A screen of crystals of space group R3m for a target Young's modulus

Our target is a Young's modulus of 159.14 GPa, within 5.00 GPa, among 12 crystals of space group R3m. Candidates are calculated one at a time with r2SCAN in VASP.

The volume per atom of each candidate is known from earlier calculations and is listed below.

| candidate | volume per atom (Å³) |
|---|---|
| GaHgSbTe | 32.0 |
| ScCdPS | 25.7 |
| GaHgSbS | 27.6 |
| Al3GaSbAs3 | 24.4 |
| GaHgSbSe | 29.2 |
| Mg2TeS | 27.8 |
| MgSe | 26.2 |
| LaSbO3 | 20.6 |
| CrAgS2 | 18.3 |
| AlN | 10.4 |
| AlCdAsSe | 25.4 |
| MgSnN2 | 14.1 |

For crystals of space group R3m, earlier results indicate that the Young's modulus is mostly lower where the volume per atom is larger. We rely on this when choosing candidates.

1. We begin with LaSbO3, whose Young's modulus comes out at 41.05 GPa.
2. The result falls short of the target, which points to a smaller volume per atom. We therefore take AlN (10.4 Å³) and obtain 332.57 GPa.
3. The last two results, joined by a straight line, suggest a volume per atom of about 16.5 Å³. Among the remaining crystals, CrAgS2 with 18.3 Å³ is closest. Its result is 87.45 GPa.
4. Following a straight line through the previous two results, the target lies at a volume per atom of about 16.0 Å³. We therefore take MgSnN2, whose volume per atom of 14.1 Å³ is closest among the rest, and obtain 161.17 GPa.

The result falls within the tolerance, so this is the crystal the search was after.